The volume per atom of Zn4SeS3 (P-43m) as we varied the pressure

The question was at which pressure the volume per atom of Zn4SeS3 (P-43m) would reach 18.21 Å³, within 0.10 Å³, and we answered it with rSCAN calculations in GPAW 26.7.0. Only the settings 0, 5, 10 and 15 GPa are admissible for the calculations.

Our first try was at 0 GPa, which came out at 20.18 Å³. Since pressure lowers the volume per atom, and our value was too high, we went to 10 GPa next. It came out at 18.20 Å³. This was close enough to 18.21 Å³, so no further runs were needed. By interpolation between the runs, the setting for exactly 18.21 Å³ was about 9.95 GPa.